The question is at which biaxial strain in the (010) plane the volume per atom of TiWO4 (Cmmm) reaches 11.07 Å³, within 0.03 Å³. I answered it with PBE calculations in SIESTA. Runs are restricted to the following settings: -2, -1, 0, +1 and +2 %.

At -2 %, the first calculation gives 10.72 Å³.

So far the value is too low. The next setting follows from the fact that stretching a crystal usually gives it more volume, which points to 0 %. Its result is 11.07 Å³.

That result is within the tolerance of the target, which ends the search.